Which of the crystals of four elements has the density we want

Here the search runs over 10 crystals of four elements: the aim is a density of 7.37 g/cm³, within 0.09 g/cm³, and each candidate is calculated on its own with MACE-MPA-0 in MACE. The table below gives the mean atomic mass, already known, for each of the candidates.

| candidate | structure | mean atomic mass (u) |
|---|---|---|
| RbLaHf2O6 | P4/mmm | 68 |
| BaCaHf2O6 | Amm2 | 63 |
| Ga3In2As3N2 | Imm2 | 69 |
| KHf2SbO6 | I-42m | 61 |
| YAlFe3Si | P6_3/mmc | 52 |
| ScAl6GaN8 | C2/m | 24 |
| Ti12TlSnPb2 | P-6m2 | 82 |
| Ba4Sn5PbO15 | P4/mmm | 64 |
| Mg3Pb2As2O2 | I4/mmm | 74 |
| CaZnCd2O4 | Cm | 49 |

For crystals of four elements, past results indicate that the mean atomic mass and the density tend to rise together. A higher mean atomic mass therefore points to a higher density, which informs the next choice.

Beginning with BaCaHf2O6, we obtain a density of 7.25 g/cm³. The last result is too low. Going to a higher mean atomic mass means Ba4Sn5PbO15, with 64 u, and its result is 7.27 g/cm³. The result falls short, pointing to a crystal with a higher mean atomic mass. We take Ga3In2As3N2, at 69 u, and obtain 5.70 g/cm³. The result for Ga3In2As3N2 is further from the target than before, against the rule of thumb, which means the mean atomic mass does not tell the whole story. The search goes on regardless. To bring the value up, the next choice has a higher mean atomic mass: Ti12TlSnPb2, at 82 u, giving 7.40 g/cm³. With that result, the search has found its crystal, after four runs.